Finding the share of Ag replaced by Pd at which Ag5Hg4 (I4/mmm) reaches a target formation energy

Which share of Ag replaced by Pd gives Ag5Hg4 (I4/mmm) a formation energy of 0.0331 eV/atom, within 0.0100 eV/atom? Runs with r2SCAN in GPAW are carried out until this is settled. Only the settings 0, 20, 60, 80 and 100 % can be used in the calculations.

At 100 %, the calculation yields −0.1638 eV/atom. An extreme setting was tried first. Its result falls short of the target, which leaves settings on one side only. Next: 80 %, with −0.1440 eV/atom. The last step went in the right direction but not far enough, so the next run is made further on, at 60 %. It gives −0.1077 eV/atom. The result approached the target but did not reach it. The next run, at 0 %, gives 0.0344 eV/atom. The result falls within the tolerance, and the search stops after four runs. An interpolation between the runs places the exact value of 0.0331 eV/atom at about 0.5 %.

A complete list of the runs, given in the order in which they were performed, appears in the table below.

| share replaced (%) | formation energy (eV/atom) |
|---|---|
| 100 | −0.1638 |
| 80 | −0.1440 |
| 60 | −0.1077 |
| 0 | 0.0344 |